For MgCdSn2O4 (Pm), the pressure is varied until the lattice parameter a lies within 0.007 Å of 4.944 Å. The lattice parameter a at each setting is calculated with PBE+D3(BJ) in VASP. Runs are available only at 0, 4, 8 and 12 GPa.

Run 1 at 0 GPa: 5.048 Å. The result so far is too high. Since pressure usually shortens the lattice parameters, the next run uses 4 GPa, which gives 4.947 Å. This is within the tolerance, and the search ends.